### Screening crystals of space group F-43m that contain gallium by bulk modulus

Goal: among 10 crystals of space group F-43m that contain gallium, find one with a bulk modulus of 43.8 GPa, within 6.0 GPa. Bulk modulus is calculated one candidate at a time with MACE-MPA-0 in MACE. For each candidate, mean nearest-neighbour distance is already known from earlier calculations:

| candidate | mean nearest-neighbour distance (Å) |
|---|---|
| LiGaAgPt | 2.72 |
| GaFe2Pt | 2.60 |
| MnGaFePt | 2.62 |
| GaAlSb2 | 2.69 |
| MgZnGa4O8 | 2.00 |
| NaGaCd2 | 3.09 |
| TiGaFeCo | 2.52 |
| Ga4CdSnO8 | 2.07 |
| GaNi4CuSe8 | 2.43 |
| CaGa5 | 2.94 |

Earlier results for crystals of space group F-43m that contain gallium show that a larger mean nearest-neighbour distance mostly comes with a lower bulk modulus. This guides the choice of candidate. The first crystal calculated is GaNi4CuSe8, with a bulk modulus of 72.8 GPa. The result is above target, so GaFe2Pt, with a larger mean nearest-neighbour distance of 2.60 Å, is next. It gives 192.4 GPa. GaFe2Pt moves away from the target despite its mean nearest-neighbour distance. The rule of thumb is only rough. Result too high. Next candidate CaGa5, mean nearest-neighbour distance 2.94 Å, larger than before. Result 40.7 GPa. Target met. This crystal ends the search after three runs.